The search looks among 15 crystals that contain gallium for one with a band gap of 1.139 eV, within 0.100 eV. Candidates are calculated one by one with LDA in Quantum ESPRESSO. The mean atomic mass is already known for each candidate:

| candidate | structure | mean atomic mass (u) |
|---|---|---|
| Ga2Cd3GeO8 | Cm | 48.38 |
| Sc3GaO6 | R-3 | 30.06 |
| BaGaSiH | P3m1 | 59.04 |
| Y3AlGaIn3N8 | Cm | 51.25 |
| ScGa2N3 | P3m1 | 37.74 |
| GaIr | CsCl type | 130.97 |
| Ga3AlAs4 | R3m | 66.98 |
| AlGa3As2N2 | Cmm2 | 51.75 |
| ScZnGaO4 | R3m | 34.87 |
| Ga3PO7 | R3m | 32.01 |
| GaInSe2 | P-6m2 | 85.62 |
| Sc3GaN4 | P-43m | 32.58 |
| Sc2GaN3 | I4/mmm | 33.61 |
| GaAgO2 | R-3m | 52.40 |
| ScGa3 | Cu3Au type | 63.53 |

For crystals that contain gallium, earlier results link the mean atomic mass to the band gap: where the mean atomic mass is higher, the band gap is mostly smaller. The choice of candidates follows this.

First, ScGa3 is calculated: 0.000 eV. This is too low, so a crystal with a lower mean atomic mass is next: ScGa2N3, at 37.74 u. It gives 2.226 eV. By a straight line through the two latest results, the target lies near a mean atomic mass of 50.33 u. The nearest remaining candidate is Y3AlGaIn3N8, with 51.25 u, which gives 1.181 eV. This crystal meets the target of 1.139 eV, so the search stops here.